This search determines the pressure that brings the mean nearest-neighbour distance of ZrHfMo4 (F-43m) to 2.7740 Å (tolerance 0.0040 Å). Each run is an r2SCAN+D3(BJ)-ATM+SOC calculation in the unnamed plane-wave code. Runs are available only at 0, 5, 10 and 15 GPa.

A first calculation at 0 GPa yields 2.8238 Å. The result so far is too high. Since pressure usually brings the atoms closer together, the next run uses 5 GPa, which gives 2.8019 Å. A straight line through the last two runs reaches the target at about 11.4 GPa. The nearest available setting, 10 GPa, gives 2.7818 Å. The last step went the right way but not far enough, so the next run is at 15 GPa. It gives 2.7633 Å. The available settings do not reach 2.7740 Å within the tolerance. It lies between the results for 10 GPa and 15 GPa, which are neighbours. 10 GPa is nearest, with 2.7818 Å. By linear interpolation, the target corresponds to about 12.1 GPa.